Finding the share of As replaced by P at which AlAs (zinc blende) reaches a given lattice parameter a

The problem is to find the share of As replaced by P at which the lattice parameter a of AlAs (zinc blende) reaches 5.614 Å, within 0.010 Å. Calculations with PBE in Quantum ESPRESSO 7.5 are used to answer it. Only the settings 0, 25, 50, 75 and 100 % may be used for runs. Intermediate values are not accessible.

A first calculation at 75 % gives a value of 5.561 Å.

Because the value is too low and its dependence on the setting is not yet known, a second run follows at 50 %. It gives 5.617 Å. This value is close enough to 5.614 Å, and the search is complete after two runs.